The mean nearest-neighbour distance of PdPtSi (Amm2) should reach 2.4120 Å, within 0.0050 Å. The share of Pt replaced by Ni needed for this is found by r2SCAN calculations in VASP. The available settings are limited to 0, 33.3, 66.7 and 100 %.

We start at 0 % and obtain 2.4467 Å. With the value of the first run too high at the extreme setting, the search can proceed in one direction only. It continues with 33.3 %, giving 2.4086 Å. This lies within the tolerance, and the search is complete. Exactly 2.4120 Å corresponds, by interpolation, to about 30.3 %.